**Crystals that contain tantalum: screening by elastic constant C12**

Goal: which of 15 crystals that contain tantalum has an elastic constant C12 of 42.38 GPa, within 8.00 GPa? Elastic constant C12 calculated one candidate at a time, with SevenNet-l3i5 in SevenNet 0.13.0.

Formation energy of the candidates, from earlier calculations:

```json
[
  {"candidate": "Ta3S4", "structure": "P6_3/m", "formation energy (eV/atom)": -1.05},
  {"candidate": "LiTa2AgO6", "structure": "R3", "formation energy (eV/atom)": -2.33},
  {"candidate": "Ca2TaAlO6", "structure": "P4/mmm", "formation energy (eV/atom)": -2.99},
  {"candidate": "TaWMo2", "structure": "F-43m", "formation energy (eV/atom)": -0.13},
  {"candidate": "Ta6InSn", "structure": "Pm-3", "formation energy (eV/atom)": 0.04},
  {"candidate": "Ta2IrW", "structure": "Heusler", "formation energy (eV/atom)": -0.34},
  {"candidate": "TaAlFe2", "structure": "Heusler", "formation energy (eV/atom)": -0.49},
  {"candidate": "Hf2Ta2NbC5", "structure": "R-3m", "formation energy (eV/atom)": -0.79},
  {"candidate": "Ta2WMoP4", "structure": "P3m1", "formation energy (eV/atom)": -0.80},
  {"candidate": "YTaSi2O8", "structure": "I-4m2", "formation energy (eV/atom)": -2.94},
  {"candidate": "Ta2NbN3", "structure": "R32", "formation energy (eV/atom)": -1.16},
  {"candidate": "HfTa3NbC5", "structure": "I4mm", "formation energy (eV/atom)": -0.70},
  {"candidate": "BaTaNO2", "structure": "P4mm", "formation energy (eV/atom)": -2.33},
  {"candidate": "TaNbO4F2", "structure": "P4/mmm", "formation energy (eV/atom)": -2.76},
  {"candidate": "TiTa2Cr2C5", "structure": "I4/mmm", "formation energy (eV/atom)": -0.31}
]
```

Earlier results on crystals that contain tantalum: formation energy and elastic constant C12 mostly rise together. A higher formation energy usually means a higher elastic constant C12. This guides which candidate to try.

First candidate: Ta6InSn. Elastic constant C12: 122.07 GPa.

Over target, so lower formation energy next. Candidate Ta3S4, formation energy -1.05 eV/atom. Result: 45.03 GPa.

The crystal we looked for is found. The search ends.